We search for the biaxial strain in the (0001) plane at which the volume per atom of SiGe7 (P3m1) reaches 22.66 Å³ within 0.04 Å³, computing each run with MACE-MPA-0 in MACE 0.3.16. The setup permits runs at -1, -0.5, 0, +0.5 and +1 %. No intermediate or further settings enter the calculation.

We start at 0 % and obtain 23.04 Å³.

The current value is too high. Since stretching a crystal usually gives it more volume, the search moves to -1 %, which gives 22.69 Å³.

That meets the tolerance, so no further run is needed.